A value of the biaxial strain in the (0001) plane is looked for at which the volume per atom of NbTeSe (P3m1) lies within 0.05 Å³ of 21.87 Å³. The calculations are done in GPAW with PBE+D3(BJ). The choice of settings is limited, since a run can be set up only at -3.6, -2.4, -1.2 and 0 %.

A value of 22.79 Å³ is found in the first run, which is made at 0 %.

So far the result is too high. It is known that stretching a crystal usually gives it more volume. Accordingly, -2.4 % is tried next, and 22.02 Å³ is obtained.

The last step went in the right direction but not far enough. The next run is therefore made further on, at -3.6 %, and gives 21.86 Å³.

This is within the tolerance, so the search is complete.

For exactly 21.87 Å³, a setting of about -3.52 % would be needed, if the runs are interpolated.